This search looks for the pressure at which Cr3GaO (Pm-3m) has a lattice parameter a of 3.8303 Å, within 0.0040 Å. Each run uses PBE in ABINIT. Runs are available only at 0, 5, 10 and 15 GPa.

Starting at 5 GPa, the calculation gives 3.8020 Å.

So far the result is too low. Because pressure usually shortens the lattice parameters, the search moved to 0 GPa. That run gave 3.8310 Å.

The target of 3.8303 Å is reached within the tolerance. The search ends here after two runs.